This search finds the biaxial strain in the (001) plane that gives Mo4Se3S5 (Pm) a minimum direct gap of 1.037 eV, within 0.008 eV. Each run is a PBE+D3(BJ) calculation in GPAW. No setting other than -2.4, -1.6, -0.8 and 0 % can be run.

A first calculation at 0 % returns 1.198 eV. An extreme setting was tried first and returned a value above the target. The search continues on the one side left, with -1.6 %, which gives 1.096 eV. By a linear estimate the target lies at about -2.53 %. The run at -2.4 %, the nearest setting, gives 1.041 eV. This is within the tolerance, so the search ends.

The runs, in the order performed, are as follows.

| strain (%) | minimum direct gap (eV) |
|---|---|
| 0 | 1.198 |
| -1.6 | 1.096 |
| -2.4 | 1.041 |